Biaxial strain in the (001) plane as a control on the band gap of BeSO4 (I-4)

At which biaxial strain in the (001) plane does the band gap of BeSO4 (I-4) come to 7.105 eV, within 0.005 eV? Calculations with LDA in VASP are used to answer this. Runs are possible at -2, -1, 0, +1 and +2 % only, so the answer has to be one of these settings.

The search begins at 0 %, with a result of 7.055 eV. A second run at -1 % is needed, because the value is too low and one point alone does not show the direction. It gives 7.082 eV.

A straight line through the last two runs reaches the target at about -1.9 %. The nearest available setting is -2 %, which gives 7.108 eV. This is within the tolerance, and the search ends after three runs.

In the table below, the runs described so far are listed in the order in which they were carried out.

| strain (%) | band gap (eV) |
|---|---|
| 0 | 7.055 |
| -1 | 7.082 |
| -2 | 7.108 |